Which of 13 crystals that contain lithium has a minimum direct gap of 2.203 eV, within 0.090 eV? We calculated the minimum direct gap for one candidate at a time with LDA in FLEUR. Relaxation of the structures had been done with PBE ahead of these runs. The candidates with their known mean atomic mass:

```
candidate           mean atomic mass (u)
LiSbO2 (R-3m)                         40
Li2NbBiO6 (R-3)                       41
Li2TaNbO6 (P4/m)                      38
Li3As (Fm-3m)                         24
NaLiCu2Te2 (P-3m1)                    69
Li2TiCu2S4 (I-42m)                    35
Li2Zn2AsP (R3m)                       42
LiGaO2 (P6_3/mmc)                     27
LiMgH3 (R3c)                           7
Li2HgI4 (P-42m)                      103
Li2ZnO2 (P2_1/c)                      22
Li2TaNbO6 (R-3)                       38
LiBiO3 (R-3c)                         53
```

Going by earlier results for crystals that contain lithium, candidates with a higher mean atomic mass should mostly have a smaller minimum direct gap, so the choice is made on that basis.

1. First up is LiSbO2: its minimum direct gap comes out at 1.141 eV.
2. Too low. A lower mean atomic mass should help, so Li2ZnO2 (22 u) comes next, giving 2.272 eV.

So this is the one, and the search is complete after two runs.